### Crystals of the NiAs type that contain tellurium screened for bulk modulus

To identify a crystal with a bulk modulus of 62 GPa (tolerance 2 GPa) among 9 crystals of the NiAs type that contain tellurium, candidates were calculated sequentially with PET-OMAD-S in UPET.

Values of mean nearest-neighbour distance for each candidate, from earlier calculations, are listed below.

| candidate | mean nearest-neighbour distance (Å) |
|---|---|
| RhTe | 2.7152 |
| NiTe | 2.6200 |
| GeTe | 2.9705 |
| HgTe | 3.0257 |
| YTe | 3.0595 |
| ScTe | 2.9077 |
| CdTe | 3.0149 |
| PdTe | 2.7876 |
| SnTe | 3.1650 |

The selection uses a trend from earlier results for crystals of the NiAs type that contain tellurium: where the mean nearest-neighbour distance is larger, the bulk modulus is mostly lower.

The first candidate is SnTe. Its bulk modulus comes out as 38 GPa.

Since the value is below the target, HgTe is chosen next for its smaller mean nearest-neighbour distance of 3.0257 Å. It yields 52 GPa.

From a straight line through the two most recent results, the target lies at a mean nearest-neighbour distance of about 2.9262 Å. The next run is therefore ScTe (mean nearest-neighbour distance 2.9077 Å), giving 63 GPa.

This meets the target of 62 GPa, so the search ends with this crystal after three runs.